Target: a mean nearest-neighbour distance of 1.668 Å for AlB2N3 (I-4m2), within 0.001 Å. Setting varied: biaxial strain in the (001) plane. Each run is calculated with revPBE in VASP. Only the settings -1.6, -0.8, 0, +0.8 and +1.6 % are supported for runs.

The initial run is made at 0 % and gives 1.661 Å.
The result is too low, and because stretching a crystal usually moves its atoms apart, the search moves to +1.6 %. This run gives 1.675 Å.
A straight line through the last two runs reaches the target at about +0.80 %. The nearest available setting is +0.8 %, which gives 1.668 Å.
With this result inside the tolerance, the workflow finishes after three runs.